Among 12 crystals that contain caesium, I searched for one whose band gap equals 0.86 eV to within 0.20 eV, using WC calculations in FLEUR, one candidate at a time. The crystal structures had been relaxed with PBEsol before these calculations.

Each candidate's mean atomic mass is known in advance, as shown in the table below.

```
candidate           mean atomic mass (u)
Cs2NaYF6 (Fm-3m)                      49
CsBa (CsCl type)                     135
CsCl (CsCl type)                      84
Cs4HF3 (Pm-3m)                        74
Cs3KF4 (Pm-3m)                        64
CsRbCl2 (P-3m1)                       72
CsAuSe (Cmcm)                        136
CsLaCl4 (R-3m)                        69
Cs2O (R-3m)                           94
Cs3BiCl6 (Fm-3m)                      82
Cs4PCl (P-6m2)                       100
CsKInAgCl6 (F-43m)                    61
```

For crystals that contain caesium, earlier calculations show that the band gap mostly falls as the mean atomic mass rises: a higher mean atomic mass usually comes with a smaller band gap. This guided my choice.

Starting with Cs3KF4, I obtain 5.28 eV.

The value is above the target. Moving to a higher mean atomic mass, I calculated Cs4PCl, whose mean atomic mass is 100 u, and found 0.31 eV.

The last two results, joined by a straight line, point to a mean atomic mass of about 96 u. Among those left, Cs2O is closest, at 94 u. It yields 0.99 eV.

This crystal is therefore the one I was looking for.